Target: a density of 14.6 g/cm³ for TaN (WC type), within 0.1 g/cm³. The share of N replaced by C is varied, and each run is calculated with r2SCAN in VASP. Only the settings 0, 33.3, 66.7 and 100 % are accessible to the calculations.

The run at 66.7 % comes first and gives 14.3 g/cm³.

Since the value is too low and one point gives no direction, 0 % is tried next, giving 15.0 g/cm³.

The last two runs, joined by a straight line, point to about 38 %. The nearest setting, 33.3 %, gives 14.6 g/cm³.

The result meets the target of 14.6 g/cm³ within tolerance, so the search stops here, after three runs.

The runs, listed in the order in which they were made:

| share replaced (%) | density (g/cm³) |
|---|---|
| 66.7 | 14.3 |
| 0 | 15.0 |
| 33.3 | 14.6 |